The aim of this part was to find the biaxial strain in the (0001) plane at which the volume per atom of Sb2TeSe2 (R-3m) reached 27.445 Å³, within 0.040 Å³. To answer this, calculations were run with LDA in GPAW. Runs were possible only at the settings 0, +1, +2 and +3 %, so the calculations were limited to these values.

The search began at +1 %, with a result of 27.089 Å³. At this point the value was too low. From physics, stretching a crystal usually gives it more volume. Following this, +3 % was run next and gave 27.538 Å³. The target lay between the results at +1 % and +3 %, so the next run was at +2 %, between the two. It gave 27.326 Å³. The search ended without a suitable setting. The target of 27.445 Å³ lay between the results for +2 % and +3 %, which are neighbouring settings, but neither result was within the tolerance. The closer one was +3 %, with 27.538 Å³, and a straight line between the two results reached the target at about +2.6 %.

The table below gives every run that was made, in the order in which it was done.

```
strain (%)  volume per atom (Å³)
1                         27.089
3                         27.538
2                         27.326
```